### Locating the pressure at which LuTiSeO6 (P312) reaches the wanted mean nearest-neighbour distance

We look for the pressure that gives LuTiSeO6 (P312) a mean nearest-neighbour distance of 1.952 Å, to within 0.002 Å, using PBE in Quantum ESPRESSO 7.5. We can run the calculations only at 0, 4, 8 and 12 GPa.

Starting point 0 GPa. Result: 1.967 Å.

The value so far is too high. Since pressure usually brings the atoms closer together, the next run moves to 8 GPa, which gives 1.940 Å.

From the last two runs a straight line gives roughly 4.4 GPa. We take 4 GPa as the nearest setting. Result: 1.953 Å.

Done after three runs: 4 GPa yields 1.953 Å, close enough to 1.952 Å.

Here are the runs from this entry, in the order they ran.

```
pressure (GPa)  mean nearest-neighbour distance (Å)
0                                             1.967
8                                             1.940
4                                             1.953
```